The aim is to find the biaxial strain in the (001) plane that brings the strain normal to the plane of Mn5C2 (C2/c) to 3.0 % within 0.3 %, using PBEsol calculations performed in GPAW. The available runs are restricted to the settings -3, -1.5, +1.5 and +3 %.

Starting at +1.5 %, the calculation returns -1.1 %. As the current value is too low and a crystal that is stretched in a plane usually gets thinner across it, the search moves to -1.5 %. The result there is 1.3 %.

A straight line through the last two runs reaches the target at about -3.6 %. The nearest available setting is -3 %, which gives 3.1 %. The result agrees with the target of 3.0 % within the tolerance, so no further run is needed.

A record of all runs, in the sequence performed, is given in the table below.

| strain (%) | normal strain (%) |
|---|---|
| 1.5 | -1.1 |
| -1.5 | 1.3 |
| -3 | 3.1 |